## The strain along [0001] under uniaxial stress at which SiC (P6_3mc) has the wanted band gap

I looked for the strain along [0001] under uniaxial stress at which the band gap of SiC (P6_3mc) hits 1.43 eV (tolerance 0.02 eV), using PBEsol in GPAW. Runs are only available at -4.5, -3, -1.5 and 0 %.

A first run at 0 % gives 1.66 eV. The value from the first run, at the edge of the available settings, is too high. That leaves one direction only, and -3 % gives 1.42 eV. That is close enough, so the search stops after two runs. An interpolation between the runs puts exactly 1.43 eV at about -2.88 %.